### A crystal with the target band gap among crystals that contain arsenic

The aim of this search is a band gap of 1.30 eV within 0.07 eV among 11 crystals that contain arsenic. The band gap of each candidate was calculated individually with LAK in VASP. I took the geometries from a prior relaxation with PBEsol.

For all candidates, the mean atomic mass is known beforehand. The values are listed below.

```
candidate      structure  mean atomic mass (u)
V6As5P             P-62m                    59
Ga3In2As3P2         Imm2                    73
CoNiAs2             Pmma                    67
Al3SbAs2           I-4m2                    59
YAs3O8                Cm                    37
BAs          zinc blende                    43
In3AsPN             P3m1                    77
AlIn2As3            Imm2                    80
Al4In4Sb7As         Fmm2                    93
Ga2InAsP2           Imm2                    65
Ga2InSb2As          P3m1                    95
```

In earlier results for crystals that contain arsenic, the ones whose mean atomic mass is higher mostly have a band gap that is smaller. This trend, which I apply only within crystals that contain arsenic, guided the choice.

Starting with Al4In4Sb7As, I obtain 1.13 eV. Because this is too low, I picked AlIn2As3 next, with a lower mean atomic mass (80 u). The calculation yields 1.32 eV. With this result, the crystal meets the target value 1.30 eV, and no further candidates were needed.